For SiGe (zinc blende), the mean nearest-neighbour distance depends on the share of Ge replaced by C. Runs with SCAN in GPAW 26.7.0 find the share of Ge replaced by C that gives 2.3899 Å, within 0.0300 Å. Only the settings 0, 25, 50, 75 and 100 % can be computed.

At 100 %, the first run gives 1.8884 Å. Run 1 was at an end of the available range. The value was too low. The search continues on the one remaining side. Setting 50 % gives 2.0758 Å. The direction was right. The next run is at 25 %, further along. Result: 2.1519 Å. The value moved toward the target but did not reach it. So the run at 0 % goes further. It gives 2.4007 Å. This lies within the tolerance. The search is complete after four runs.

Below is the full list of runs, in the order they were carried out.

| share replaced (%) | mean nearest-neighbour distance (Å) |
|---|---|
| 100 | 1.8884 |
| 50 | 2.0758 |
| 25 | 2.1519 |
| 0 | 2.4007 |